## Setting the volume per atom of MnFe2Si (Heusler) through the share of Si replaced by Ge

The goal is a volume per atom of 10.817 Å³ for MnFe2Si (Heusler), within 0.040 Å³. We look for the share of Si replaced by Ge that gives it. The runs use PBEsol in VASP 6.6.1. There are runs at 0, 33.3, 66.7 and 100 %. Those are the only settings we can use.

The first run is at 100 %. It gives 11.069 Å³. With the extreme setting yielding an excessive value in the first run, the remaining candidates all lie on a single side. The subsequent calculation at 33.3 % returns 10.703 Å³. A linear estimate from the last two points puts the target near 54 %. We run at 66.7 %, the closest available setting. That gives 10.886 Å³. The target 10.817 Å³ lies between the results for 33.3 % and 66.7 %. These two are neighbours among the settings. Neither result is within the tolerance. The closest is 66.7 %, with 10.886 Å³. A straight line between the two results reaches the target at about 54 %.